Which of the crystals that contain selenium has the wanted Young's modulus?

This example searches among 16 crystals that contain selenium. The goal is a Young's modulus of 58.4 GPa, within 2.0 GPa. Each run calculates one candidate with r2SCAN+D3(BJ) in the unnamed code. Each candidate's volume per atom is known from earlier calculations and is shown in the table.

```
candidate   structure  volume per atom (Å³)
WMoSe3S        Pmn2_1                 19.86
In2TeSe           R3m                 32.62
NbSe2        P6_3/mmc                 22.29
InSbTeSe2         R3m                 27.89
BiSb3Se4S2         Pm                 26.95
Te5Se              C2                 33.11
H6Se4C13          P-1                 13.65
BiSbSe2S         P2/m                 27.08
MoSe2        P6_3/mmc                 20.47
Zr3Se5S            Cm                 25.10
Th2Se3S3           Pm                 27.52
Ga4Te2SeS          Cm                 26.79
TiSn2Se2S4       C2/m                 22.98
ThSe3          P2_1/m                 29.10
ZrSe2          Pca2_1                 22.96
Bi4TeSe5           Cm                 30.37
```

What do earlier results tell us? For crystals that contain selenium, the Young's modulus is mostly lower when the volume per atom is larger. We pick candidates with this in mind. The search begins with BiSbSe2S, which gives 53.0 GPa. The value falls short of the target. Next is Ga4Te2SeS, with a smaller volume per atom, namely 26.79 Å³. The calculation gives 41.4 GPa. The value for Ga4Te2SeS went away from the target. The volume per atom is clearly not the only factor. The search continues. We are too low. A crystal with a smaller volume per atom should help. ZrSe2 has 22.96 Å³ and gives 97.0 GPa. A straight line through the last two results puts the target at a volume per atom of about 25.62 Å³. Of the crystals left, Zr3Se5S comes nearest, with 25.10 Å³. It gives 58.5 GPa. Done. Zr3Se5S gives 58.5 GPa, which meets the target of 58.4 GPa.